This part concerns ScAs (rock salt). Using r2SCAN calculations in the unnamed code, I search for the biaxial strain in the (001) plane at which its strain normal to the plane is −0.35 %, give or take 0.07 %. My runs are restricted to -2, -1, +1 and +2 %.

At −2 % I get 0.71 %.

The value so far was too high. Since a crystal that is stretched in a plane usually gets thinner across it, I moved to −1 %, on the side this points to, and obtained 0.35 %.

Fitting a line to the last two runs puts the target at about +0.9 %, so I went to +1 % as the nearest setting. It gives −0.34 %.

That is close enough to the target of −0.35 %, and the search ends here.